Calculations with mBJ in VASP were run one candidate at a time to find which of 11 crystals of space group R32 that contain oxygen had a minimum direct gap of 4.46 eV, within 0.20 eV. Before these calculations, the structures were relaxed with PBE.

The following table lists the mean atomic mass, already known for each candidate.

```
candidate	mean atomic mass (u)
SiO2	20
GaInO3	47
Mg2SiCO6	18
AlInO3	38
ScGaO3	33
AlGaO3	29
RbHg2BO3F2	65
RbMg2BO3F2	26
RbCd2BO3F2	45
Sr2SiCO6	31
RbBe2BO3F2	22
```

We used a trend seen in earlier results for crystals of space group R32 that contain oxygen: a higher mean atomic mass mostly went with a smaller minimum direct gap.

1. The calculation for the first candidate, ScGaO3, gave 5.65 eV.
2. Since the value was too high, the next candidate had a higher mean atomic mass. This was AlInO3, with a mean atomic mass of 38 u, and it gave 4.34 eV.

This was the crystal in question, found after two runs.